**Which pressure gives the wanted change in volume per atom for ZrPdF6 (R-3)**

I want the pressure at which the change in volume per atom of ZrPdF6 (R-3) reaches -12.858 %, within 0.400 %. I calculate it with r2SCAN in VASP. The available settings are 1.5, 3, 4.5 and 6 GPa, and nothing in between.

First run, at 6 GPa: -14.889 %. I started at one end of the available settings and the value was too low. Every remaining setting lies on one side. With 3 GPa the value is -10.557 %.

The last two points, joined by a straight line, put the target near 4.6 GPa. Closest available: 4.5 GPa. It gives -12.958 %. That meets the target: 4.5 GPa, with -12.958 %.